We want the static permittivity of LiNbO2 (P6_3/mmc) at 14.0, within 0.1. Calculations with PBEsol in the unnamed code tell us which biaxial strain in the (10-10) plane achieves this. Here the calculation accepts only a few settings, namely -2, -1, 0, +1 and +2 %.

At 0 %, our first run yields 14.9. The value lies above the target. A single run gives no direction, so we add a second run at +1 %, which gives 15.6. We fit a straight line to the last two runs and read off about −1.3 %. The run at −1 %, nearest to that, gives 14.3. The direction is right and the step too short, so we continue to −2 % and obtain 14.0. This result meets the target within the tolerance, and the search ends.